Here 12 single layers are searched for an electron affinity of 2.69 eV, within 0.10 eV. PBEsol+SOC runs in GPAW 26.7.0 take them one after another. All crystals were relaxed with PBEsol first. For each candidate, earlier calculations have already given the band gap:

```
candidate  band gap (eV)
Al2PBr               0.5
AlBSb2               0.7
HfSnS4               0.2
AlBP2                1.6
Zr3ClF5              1.4
Ti2SeS3              0.3
Zr3Cl4F2             1.1
ZrF2                 1.5
AlBAs2               1.4
AlGaPBr              0.4
Zr3Cl2F4             1.3
ZrCl2                1.0
```

Earlier results for single layers show that a larger band gap mostly goes with a smaller electron affinity. This guides the choice.

The first candidate is Zr3Cl4F2. Its electron affinity comes out as 2.93 eV. The last result is above the target, so the search moves to a larger band gap. Zr3Cl2F4, with 1.3 eV, gives 2.89 eV. Too high. A crystal with a larger band gap comes next: Zr3ClF5, at 1.4 eV. It gives 2.76 eV. Done in three runs: this crystal is the one that was looked for.